Among 8 crystals of 5 elements, we want one whose effective hole mass comes to 1.7 mₑ, within 0.1 mₑ. Calculations run one candidate at a time with PBE in SIESTA. Before these calculations, all structures were relaxed with LDA.

We already have the minimum direct gap for all candidates from earlier calculations. Here they are:

```
candidate           minimum direct gap (eV)
LuNbSiGeO8 (I-4m2)                    3.209
LaNbSiGeO8 (I-4m2)                    2.744
NaLiTaVO6 (R3)                        2.275
ZrHfSiGeO8 (P-1)                      1.461
YNbSiGeO8 (I-4m2)                     3.179
NbAlSiGeO8 (I-4m2)                    3.793
HfSiGePbO8 (P-1)                      1.294
ScNbSiGeO8 (I-4m2)                    3.456
```

Earlier results for crystals of 5 elements show that those with a larger minimum direct gap mostly have a larger effective hole mass, which helps choose where to look next.

1. We start with NaLiTaVO6, which gives an effective hole mass of 2.6 mₑ.
2. The result is too high, so the next minimum direct gap should be smaller. ZrHfSiGeO8 has 1.461 eV. It gives 1.7 mₑ.

That matches the target of 1.7 mₑ, and the search ends after two runs.